The goal was to identify which of 12 films with (100) faces has a work function of 4.73 eV to within 0.03 eV. For this purpose, the work function was calculated with PBE in GPAW 26.7.0, one candidate after another.

For each candidate, the mean nearest-neighbour distance obtained in earlier calculations is given in the table below.

```
candidate,crystal structure,film,mean nearest-neighbour distance (Å)
CoAuGe2(100),Pmn2_1,7.3 Å,2.39
W2Mo3(100),C2/m,6.5 Å,2.63
Al5Co2(100),C2/m,4.2 Å,2.58
W2MoSi6(100),C2/m,17.8 Å,2.55
NbAs2(100),C2/m,12.3 Å,2.64
WMo(100),Cmmm,11.1 Å,2.68
Cu2Sb(100),P4/nmm,4.0 Å,2.53
ZrTiSi2(100),–,"7 Å, Zr at the surface",2.68
SiSn(100),I-4m2,8.0 Å,2.75
Ti2SiSn(100),Pmn2_1,3.8 Å,2.63
TaAs(100),I4_1md,6.9 Å,2.58
Nb3Ga2(100),P4/mbm,3.5 Å,2.71
```

Earlier results for films with (100) faces show that those with a larger mean nearest-neighbour distance mostly have a smaller work function, and this trend guided the choice among the candidates.

The search started with NbAs2(100), whose work function comes out as 4.67 eV.

As the value lies below the target, the search continued with W2Mo3(100), which has a smaller mean nearest-neighbour distance of 2.63 Å and gives 4.12 eV.

Unexpectedly in light of the rule of thumb, W2Mo3(100) brings the value further from the target, implying that more than the mean nearest-neighbour distance is involved. We then continued the search. As the value lies below the target, the search continued with Cu2Sb(100), which has a smaller mean nearest-neighbour distance of 2.53 Å and gives 4.78 eV.

A straight line through the last two results puts the target at a mean nearest-neighbour distance of about 2.54 Å. Of those left, W2MoSi6(100) comes nearest (2.55 Å), and it gives 4.75 eV.

With agreement within the tolerance, this crystal is the one sought, found after four runs.